Locating the biaxial strain in the (001) plane that yields a desired volume per atom for WMo2Si6 (C222)

For WMo2Si6 (C222), we vary the biaxial strain in the (001) plane until the volume per atom matches 12.99 Å³ to within 0.04 Å³, calculated with PBEsol in VASP 6.6.1. The accessible settings are restricted to -4.5, -3, -1.5 and 0 %.

At 0 %, the initial calculation yields 13.25 Å³. The value obtained so far is too high. It is known that stretching a crystal usually gives it more volume, so the search moves to -3 % and obtains 12.71 Å³. The last two results, joined by a straight line, meet the target at roughly -1.4 %. At -1.5 %, the nearest setting, the calculation yields 12.98 Å³. With 12.98 Å³ at -1.5 %, the target is reached. In total, three runs were needed.